Question: which biaxial strain in the (100) plane gives BaSrF4 (P4/mmm) a minimum direct gap of 8.613 eV, within 0.006 eV? It is answered by runs with HSE06 in VASP 6.6.1. The crystal structures were relaxed beforehand with another method, PBE. The setting must be one of -1, 0, +1 and +2 %, as no other runs are possible.

To begin, 0 % is tried, giving 8.594 eV. The result lies below the target. To find the direction, a second run is made at +1 %: 8.536 eV. The value moved away from the target. Going the other way, to -1 %, gives 8.623 eV. Between the neighbouring settings -1 % and 0 % the result passes the target of 8.613 eV, yet both miss the tolerance. So the search ends without a match. -1 % comes closest with 8.623 eV, and a straight line between the two points gives about -0.7 % for the target.